## Finding the biaxial strain in the (001) plane that gives ZnSiN2 (P2_1/c) the wanted density

For ZnSiN2 (P2_1/c), we want the biaxial strain in the (001) plane at which its density equals 4.602 g/cm³ within 0.006 g/cm³. Runs with SevenNet-l3i5 in SevenNet 0.13.0 settle this. Only the settings -1.5, -1, -0.5 and 0 % were available for the calculations.

Our first run is at 0 %, and it comes out at 4.527 g/cm³. The value so far is too low. Since stretching a crystal usually lowers its density, the next setting should lie on the side that corrects this, so we try -0.5 %, which gives 4.556 g/cm³. Going by a straight line through the last two runs, the target lies at about -1.29 %. So the next run is at -1.5 %, the nearest possible setting, which gives 4.616 g/cm³. Since the results at -1.5 % and -0.5 % bracket the target, the next run is at -1 %, in between. The result is 4.586 g/cm³. The settings -1.5 % and -1 % are neighbours, and the target of 4.602 g/cm³ lies between their results, yet neither result falls within the tolerance. The closer of the two is -1.5 %, with 4.616 g/cm³. A straight line between the two results reaches 4.602 g/cm³ at about -1.27 %.

The runs discussed so far are summarised below in the order in which they were performed.

| strain (%) | density (g/cm³) |
|---|---|
| 0 | 4.527 |
| -0.5 | 4.556 |
| -1.5 | 4.616 |
| -1 | 4.586 |